# A search among crystals that contain oxygen for a given minimum direct gap

The question is which of 14 crystals that contain oxygen has a minimum direct gap of 5.809 eV, within 0.200 eV. The minimum direct gap is calculated with PW91 in GPAW, one candidate at a time. All structures used here had previously been relaxed with PBEsol.

The candidates and their known mean atomic mass are these:

```
candidate,structure,mean atomic mass (u)
SnSiO4,P2_1,35.1
ScAl2BiO6,R32,40.4
Cd4SiSnO8,C2/m,51.7
AlInO3,R-3c,38.0
CaMgO2,R-3m,24.1
Ta2BiPTe4O4,Cm,98.0
AlAsO4,P3_221,27.7
ZrAl2PbO6,Imm2,44.8
MgH2SO5,C2/c,15.4
Ba2TaBiO6,C2/m,76.1
HfWO5,Pm,63.2
BaTi2PbO6,I4mm,53.6
Hf3GeO8,C2,61.3
Ta2O5,Pbam,63.1
```

Earlier results for crystals that contain oxygen show that those with a higher mean atomic mass mostly have a smaller minimum direct gap. The choice of candidate follows this rule.

Starting with SnSiO4, the result is 3.203 eV. The result is too low, which points to a lower mean atomic mass. The next candidate is therefore MgH2SO5, with a mean atomic mass of 15.4 u, and it gives 5.818 eV. With this value inside the tolerance, the search is complete after two runs.